Tuning the density of Ga2PN (P3m1) by pressure

Target: density of Ga2PN (P3m1) equal to 5.03 g/cm³, within 0.03 g/cm³. The pressure needed is found from SevenNet-l3i5 calculations in SevenNet. No settings other than 0, 2.5, 5 and 10 GPa can be run.

At 2.5 GPa, 4.86 g/cm³ is obtained.

Result so far: too low. It is known that pressure raises the density. Accordingly, 10 GPa was run next and gave 5.28 g/cm³.

A straight line through the last two runs reaches the target at about 5.5 GPa. The nearest available setting, 5 GPa, gives 5.01 g/cm³.

The result lies within the tolerance of the target, so the search was ended after three runs.

All runs described above are listed below in the order in which they were carried out.

| pressure (GPa) | density (g/cm³) |
|---|---|
| 2.5 | 4.86 |
| 10 | 5.28 |
| 5 | 5.01 |